The aim here is to find, among 14 crystals that contain lanthanum, one with a density of states near the Fermi level of 0.93 states/eV per atom to within 0.03 states/eV per atom. Each candidate is calculated in turn using PBEsol in VASP 6.6.1. The table below summarizes what earlier calculations give for the mean nearest-neighbour distance of each candidate.

```
candidate,structure,mean nearest-neighbour distance (Å)
La2TiMoN4,P-6m2,2.2388
LaTi2SbO6,Cm,1.9970
LaRu3Pb2,P6/mmm,2.8075
LaCu,CsCl type,3.1088
LaAu2Si2,I4/mmm,2.6218
LaMn2Ge2,I4/mmm,2.5572
LaPt2B2C,I4/mmm,1.9515
LaFeGe,P-62m,2.7193
LaLuMgGe2,Cmmm,2.7832
LaSmSb2Te2,P4mm,3.1399
LaRh3B,Pm-3m,2.2868
LaZn2Ni,Cmmm,2.6065
LaRhGe3,I4mm,2.5700
La2Ti2TeO5,P4/mmm,2.2036
```

Among crystals that contain lanthanum, earlier results indicate that the mean nearest-neighbour distance and the density of states near the Fermi level tend to rise together. This is used to guide the choice. First up is La2Ti2TeO5, which gives 0.42 states/eV per atom. The last result is too low, which points to a crystal with a larger mean nearest-neighbour distance. For LaFeGe, with 2.7193 Å, we get 0.94 states/eV per atom. It therefore matches the target of 0.93 states/eV per atom, and the search is complete.